In this exercise, the biaxial strain in the (0001) plane is varied until the minimum optical phonon frequency of SiO2 (P3_221) lies within 0.8 cm⁻¹ of 179.5 cm⁻¹. The minimum optical phonon frequency is calculated with BKS in LAMMPS. Keep in mind that calculations are possible at -3, -2, -1 and 0 % only.

A first calculation at 0 % yields 169.7 cm⁻¹. Since the starting setting was an extreme one and its result came out too low, the search can only move in one direction. Trying −1 % gives 174.3 cm⁻¹.

A straight line through the last two runs reaches the target at about −2.1 %. The nearest available setting is −2 %, which gives 179.3 cm⁻¹. The target of 179.5 cm⁻¹ is now met within the tolerance, and the search is complete.